Our aim is to find the biaxial strain in the (10-10) plane at which Zn2HgTe2Se (P3m1) has a band gap of 0.87 eV, within 0.02 eV. To this end we carry out a series of r2SCANh calculations in VASP 6.6.1. Before these calculations were made, the crystal structures had been relaxed with a different method, r2SCAN. The calculations, however, can be carried out only at 0, +1.5, +3 and +4.5 %, so any answer has to come from among these settings.

The search opens with a run at 0 %, which gives 0.99 eV. The first run was made at one end of the range of settings, and its value came out too high. Only settings on one side of it are left to try, so we turn next to +3 %, which gives 0.75 eV. A linear estimate from the last two runs places the target near +1.5 %. The nearest setting we can use is +1.5 %, and there the calculation gives 0.87 eV. That falls within the tolerance, so no further runs are needed, and the search is complete after three runs.

It is helpful to see the whole sequence at once, so the table below gives each run described above in the order in which it was carried out.

```
strain (%),band gap (eV)
0,0.99
3,0.75
1.5,0.87
```